Exercise: find the thickness of a film with (11-20) faces for which the ionisation energy of MgS (wurtzite) equals 6.658 eV to within 0.020 eV. We use LDA, as implemented in GPAW 26.7.0. Before these calculations, all structures had been relaxed with HSE06. Runs are possible only at the settings 6, 10.1, 14.1 and 18.1 Å.

The first run is at 18.1 Å. It gives 6.721 eV. The first setting lies at the end of the range. Its value is too high. So the search continues on the one side that is left, with 10.1 Å. This gives 6.666 eV. The result agrees with the target 6.658 eV within the tolerance. We stop after two runs.